Our question concerns Sn (diamond): what pressure brings its volume per atom to 34.96 Å³, give or take 0.09 Å³? To find out, we run PET-OMat-S calculations in UPET. You are limited to the settings 0, 0.5, 1, 1.5 and 2 GPa, and no runs can be made at values in between.

Our first run is at 0 GPa, and it comes out at 36.83 Å³.

Since the value is too high and pressure lowers the volume per atom, there is no need to test settings on the other side. The next run, at 0.5 GPa, produces 36.33 Å³.

A straight line through the last two runs reaches the target at about 1.87 GPa. The nearest available setting is 2 GPa, and it gives 35.01 Å³.

This lies within the tolerance of the target, so the search ends here.